### Search among crystals of three elements for a given transverse speed of sound

The question is which of 11 crystals of three elements reaches a transverse speed of sound of 3.47 km/s, within 0.10 km/s. Candidates are calculated one after another using PBE in Quantum ESPRESSO 7.5.

The candidates, with mean nearest-neighbour distance as known from earlier calculations:

```
candidate                  mean nearest-neighbour distance (Å)
YSc2N3 (P-3m1)                                            2.31
Zr4CN3 (Pm-3m)                                            2.31
LiScO2 (P-6m2)                                            2.06
CaGa2P2 (P6_3/mmc)                                        2.54
CaPbO2 (Pmma)                                             2.32
CsLi3F4 (Pm-3m)                                           2.58
YPdBi (half-Heusler)                                      2.91
ScGaN2 (P3m1)                                             2.01
RbSrCl3 (Cmcm)                                            2.98
Ga2InN3 (P6_3mc)                                          1.99
CsMnF3 (cubic perovskite)                                 2.37
```

Among crystals of three elements, a larger mean nearest-neighbour distance has mostly gone with a lower transverse speed of sound in earlier results, so that guides which candidate to try.

1. CaPbO2 is calculated first and gives 1.74 km/s.
2. To raise the result, the next crystal has a smaller mean nearest-neighbour distance: Ga2InN3, at 1.99 Å. Its calculation gives 3.54 km/s.

The search ends here, with this crystal as the answer.